What pressure gives Re (hcp) a mean nearest-neighbour distance of 2.7393 Å, within 0.0009 Å? EAM calculations in LAMMPS provide the answer. The choice is limited to 0, 2, 4, 6 and 8 GPa, since runs are possible only there.

The first run, at 2 GPa, gives 2.7348 Å. So far the result is too low, and pressure usually brings the atoms closer together. The search therefore continues with 0 GPa, giving 2.7395 Å. That is close enough to 2.7393 Å. The search needed two runs in all.